At which biaxial strain in the (001) plane does the volume per atom of Cs3I2Br (I4/mmm) reach 53.760 Å³, within 0.100 Å³? To answer this, we ran r2SCAN calculations in GPAW. The available runs cover -2.25, -1.5, -0.75 and 0 %, and nothing in between or beyond.

We start at 0 %, which gives 56.001 Å³.

So far the result is too high. We know that stretching a crystal usually gives it more volume, so the search moves to -1.5 %. That run gives 54.501 Å³.

A linear estimate from the last two runs points to about -2.24 %. We use -2.25 %, the closest setting available, and get 53.757 Å³.

It is within the tolerance, so the search is done after three runs.